**Matching a target surface energy within a set of films with (0001) faces that contain tin**

Objective: one of 10 films with (0001) faces that contain tin with a surface energy of 0.370 J/m², to within 0.040 J/m². Method: PET-OMat-S in UPET, one candidate per run. The mean nearest-neighbour distance of the candidates, known from previous calculations, is listed below.

| candidate | crystal structure | film | mean nearest-neighbour distance (Å) |
|---|---|---|---|
| Mn3Sn(0001) | P6_3/mmc | 4.3 Å | 2.563 |
| Cu3Sn(0001) | P6_3/mmc | 6.5 Å | 2.636 |
| CrSn2(0001) | P6_222 | 12.4 Å | 2.873 |
| Pt2Sn3(0001) | P6_3/mmc | 6.5 Å | 2.734 |
| Ti3Sn(0001) | P6_3/mmc | 7.1 Å | 2.866 |
| Mo3Sn(0001) | P6_3/mmc | 4.7 Å | 2.660 |
| Mg2PtSn(0001) | P6_3/mmc | 12.6 Å | 2.740 |
| Fe3Sn(0001) | P6_3/mmc | 8.5 Å | 2.547 |
| Sn3N4(0001) | P6_3/m | 5.2 Å | 2.021 |
| Cu2Sn3(0001) | P6_3/mmc | 18.8 Å | 2.667 |

For films with (0001) faces that contain tin, a lower surface energy is mostly found together with a larger mean nearest-neighbour distance, according to earlier results. Candidates are chosen accordingly.

Starting with Mo3Sn(0001), the surface energy is 1.525 J/m².

This is above the target, so the next candidate has a larger mean nearest-neighbour distance: CrSn2(0001), with a mean nearest-neighbour distance of 2.873 Å. It gives 0.349 J/m².

This is the crystal that was sought, and the search ends.